Using PBE in VASP 6.6.1, we calculate the electronic permittivity of 9 crystals that contain tin one at a time until one comes to 7.856, within 0.200. The table below gives the band gap for each candidate, as obtained in earlier calculations.

| candidate | band gap (eV) |
|---|---|
| CaSnO3 (cubic perovskite) | 1.35 |
| Si3SnC4 (P3m1) | 1.09 |
| Na2SnCl6 (Fm-3m) | 2.34 |
| TiSnPb2O6 (Fm-3m) | 2.52 |
| MgSnO3 (R-3) | 2.56 |
| TiSnO4 (Pmma) | 2.66 |
| Ce2SiSnO8 (I-4m2) | 1.33 |
| Si3SnC4 (P-43m) | 1.75 |
| SnCO4 (Cc) | 1.66 |

Among crystals that contain tin, a larger band gap has mostly gone together with a lower electronic permittivity in earlier results. This helps us decide which candidate to try.

The first candidate is TiSnPb2O6, and its electronic permittivity comes out as 7.093. The value is too low. Na2SnCl6 has a smaller band gap, namely 2.34 eV, so it comes next, giving 2.835. With Na2SnCl6, the result went away from the target, contrary to the rule of thumb. Clearly the band gap is not the whole story, but we continue. To bring the result up, we choose Si3SnC4 (P3m1), whose band gap is smaller at 1.09 eV. The calculation gives 7.805. This crystal meets the target of 7.856 within the tolerance, which ends the search after three runs.